This workflow searches for the strain along [0001] under uniaxial stress that brings the mean nearest-neighbour distance of Si7GeC8 (P3m1) to 1.881 Å (tolerance 0.001 Å). Each run is a PBEsol calculation in VASP. The workflow supports runs at the following settings only: -1, 0, +1 and +2 %.

The search begins with a run at 0 %. The result is 1.892 Å. At this point the result is too high. It is known that stretching a crystal usually moves its atoms apart, so the search moves to -1 %, obtaining 1.882 Å. As this falls within the tolerance, the search is complete after two runs.